This section searches 11 crystals that contain germanium for an estimated Vickers hardness of 4.88 GPa, with a tolerance of 0.40 GPa. We compute the estimated Vickers hardness of one candidate after another with PET-OMat-S in UPET. Earlier calculations give the bulk modulus of each candidate, as the following table lists.

```
candidate,structure,bulk modulus (GPa)
Si3GeC2,P3m1,133.5
Ge2SnN4,Cc,145.7
Ge7Sn3,Imm2,48.4
Si4GeC5,I-4,197.3
Ge2SiN4,Cc,205.0
Si8Ge2SnC,Cm,82.4
SiGe,Pm,72.5
Si6Ge7Sn,R3,67.3
Si2Ge5C5,Pm,137.8
Si14GeC,P3m1,87.8
Si5Ge2Sn,Amm2,69.8
```

For crystals that contain germanium, previous results indicate that bulk modulus and estimated Vickers hardness mostly rise together, so that a higher bulk modulus points to a higher estimated Vickers hardness. This serves as a guide in the search. The search starts with Ge2SnN4. Its estimated Vickers hardness is 10.99 GPa. We are above the target and move to Si14GeC, whose bulk modulus of 87.8 GPa is lower. This gives 8.63 GPa. Too high a value calls for a lower bulk modulus. With 48.4 GPa, Ge7Sn3 fits, and its calculation yields 4.93 GPa. The crystal therefore satisfies the condition, and the search stops here.